# Finding the strain along [0001] under uniaxial stress that gives Y2SeO2 (P-3m1) a chosen uniaxial stress

We want to find the strain along [0001] under uniaxial stress at which Y2SeO2 (P-3m1) has a uniaxial stress of 1.49 GPa, to within 0.30 GPa. The calculations are done with LAK in VASP. No settings other than -2, -1, +1 and +2 % can be used for a run.

The first run, at +2 %, gives 3.16 GPa.

Known from physics: more stretching needs more tensile stress. With the current value too high, the search moves to +1 % and obtains 1.62 GPa. With this, the target of 1.49 GPa is met within the tolerance, and the search stops.